This section searches 16 crystals of three elements for a density of 5.96 g/cm³, with a tolerance of 0.30 g/cm³. The density is calculated for each candidate in turn, with PBE in SIESTA 5.4.2.

The candidates and their known mean atomic mass are as follows:

| candidate | structure | mean atomic mass (u) |
|---|---|---|
| Al2CuPt | P3m1 | 78.15 |
| HgRu2Si | P4/mmm | 107.70 |
| Ta2Al5Rh | P4/mmm | 74.97 |
| KLi6Sc | R-3m | 15.71 |
| SiGe5Sn2 | P3m1 | 78.58 |
| In4P3N | P-43m | 70.78 |
| ZnHgSe2 | P3m1 | 105.98 |
| MnHgSe2 | R3m | 103.37 |
| Ta2AlCu | Pmmm | 113.11 |
| YNbO4 | I4_1/a | 40.97 |
| NaAg4Bi2 | R-3m | 124.63 |
| HfMoS4 | P-4m2 | 67.11 |
| MnCuPt | P3m1 | 104.52 |
| VWC2 | P3m1 | 64.70 |
| Hf6CO | P312 | 137.37 |
| Sc2CdS4 | I-42d | 47.22 |

For crystals of three elements, earlier results suggest that the density is mostly higher where the mean atomic mass is higher. The choice of candidates follows this trend.

1. First, SiGe5Sn2 is calculated. Its density is 4.84 g/cm³.
2. That is too low, so a crystal with a higher mean atomic mass comes next: MnHgSe2, whose mean atomic mass is 103.37 u. It gives 6.08 g/cm³.

This crystal is the one that was looked for, so the search ends after two runs.